One of 16 crystals of space group R3 is wanted whose band gap is 0.67 eV within 0.10 eV. The band gap comes from PBEsol runs in VASP 6.6.1, one crystal per run.

The formation energy of each candidate is known from earlier calculations:

| candidate | formation energy (eV/atom) |
|---|---|
| Pt4SbP7 | −0.6682 |
| ScAl2BiO6 | −2.7467 |
| NiIr3Si4 | −0.6236 |
| Sc2Al3In3O12 | −2.6454 |
| Co3MoSi3Ge | −0.4338 |
| K6NbSbSe8 | −0.9513 |
| ScAl2GaSe6 | −0.8915 |
| Pd4SeS7 | −0.2932 |
| Al5GaN6 | −1.3685 |
| AgAu3Sn4 | −0.1177 |
| Zn2Cd2GeSn3O12 | −1.5597 |
| In7As6P | −0.1954 |
| Na2TiMoO6 | −2.3993 |
| Mn2BiSbO6 | −1.4936 |
| LuGaIn2O6 | −2.2347 |
| Pt3TeSe3S2 | −0.3935 |

In earlier results for crystals of space group R3, formation energies and band gaps mostly move in opposite directions: a higher formation energy, a smaller band gap. The selection follows this trend. The calculation for ScAl2BiO6, the first candidate, yields 2.91 eV. The value exceeds the target, so the next candidate has a higher formation energy. Al5GaN6, at −1.3685 eV/atom, gives 3.69 eV. With Al5GaN6 the result moved the wrong way, which shows that the formation energy does not account for everything. Since that is too high, AgAu3Sn4, with a higher formation energy of −0.1177 eV/atom, is next. Result: 0.00 eV. The linear estimate is a formation energy of about −0.3448 eV/atom. Of the remaining candidates, Pt3TeSe3S2 comes closest with −0.3935 eV/atom, and it gives 0.00 eV. Below the target. Next is K6NbSbSe8, whose formation energy is lower at −0.9513 eV/atom, with a result of 1.43 eV. A straight line through the last two results puts the target at a formation energy of about −0.6548 eV/atom. Nearest among the rest is Pt4SbP7 (−0.6682 eV/atom), which gives 0.68 eV. That is the crystal sought. Search complete after six runs.